### Searching crystals that contain nitrogen for a target maximum zone-centre phonon frequency without LO shift

To find a crystal with a maximum zone-centre phonon frequency without LO shift of 633 cm⁻¹ within 20 cm⁻¹ among 10 crystals that contain nitrogen, candidates are calculated one after another with MACE-MPA-0 in MACE. Known values of mean atomic mass for the candidates are as follows.

\begin{tabular}{lrr}
\hline
candidate & structure & mean atomic mass (u) \\
\hline
ZrNb3C2N2 & Pm & 52.75 \\
ScInN2 & Cm & 46.95 \\
Pt2NCl & P-4m2 & 109.90 \\
TiNbVN3 & Imm2 & 38.96 \\
Al2GaN3 & Immm & 27.62 \\
AlNO4 & P2\_1 & 17.50 \\
CrRuWN3 & P3m1 & 63.15 \\
TiTa2Nb2N5 & C2/m & 66.56 \\
Al4PN3 & Cm & 22.62 \\
CeNO4 & Cmcm & 36.35 \\
\hline
\end{tabular}

Among crystals that contain nitrogen, a higher mean atomic mass mostly goes with a lower maximum zone-centre phonon frequency without LO shift, according to earlier results. The search uses this trend to pick the next candidate.

1. Calculation starts with TiNbVN3, whose maximum zone-centre phonon frequency without LO shift comes out at 537 cm⁻¹.
2. The next candidate, Al2GaN3, has a lower mean atomic mass of 27.62 u, chosen because the last result was too low. Its result is 630 cm⁻¹.

With this result the crystal sought is found, and no further candidates are examined.